At what strain along [100] under uniaxial stress does the band gap of YCrO3 (Pnma) reach 1.30 eV, within 0.01 eV? Calculations with vdW-DF in SIESTA 5.4.2 are used to answer this. Before these calculations, all structures had been relaxed with r2SCAN. Calculations are available only at -0.8, 0, +0.8 and +1.6 %.

The search begins at +0.8 %, with a result of 1.24 eV. The result is too low. With only one point the direction is unknown, so the next run is at +1.6 %, giving 1.20 eV. This step was in the wrong direction. Going to 0 %, on the opposite side, gives 1.27 eV. The last two runs, joined by a straight line, point to about -0.69 %. At -0.8 %, the nearest available setting, the result is 1.30 eV. The result lies within the tolerance, so the search stops here.